**Finding a target band gap among crystals that contain sodium**

I looked for a crystal with a band gap of 8.14 eV, within 0.20 eV, among 8 crystals that contain sodium, working through them one at a time with PBE0@PBE in GPAW 26.7.0. I should add that the structures used here had already been relaxed with PBEsol.

For every candidate the mean atomic mass was already available, as the table below shows.

| candidate | structure | mean atomic mass (u) |
|---|---|---|
| NaBrO3 | P2_13 | 30 |
| NaClO3 | P2_13 | 21 |
| NaTlO2 | R-3m | 65 |
| Na2TaNbO6 | Pm | 42 |
| NaO3F | P2_13 | 18 |
| NaIO3 | P2_13 | 40 |
| NaLiCdSiO4 | Pmm2 | 29 |
| NaAgCl2 | P4/mmm | 50 |

In earlier results for crystals that contain sodium, the ones with a higher mean atomic mass mostly have a smaller band gap, so I picked candidates with that in mind.

1. My first choice was NaTlO2, and its band gap turned out to be 2.43 eV.
2. Being too low, the result pointed to a crystal with a lower mean atomic mass. That was NaClO3, at 21 u, with a result of 8.28 eV.

That makes this crystal the one being looked for, and the search stops here.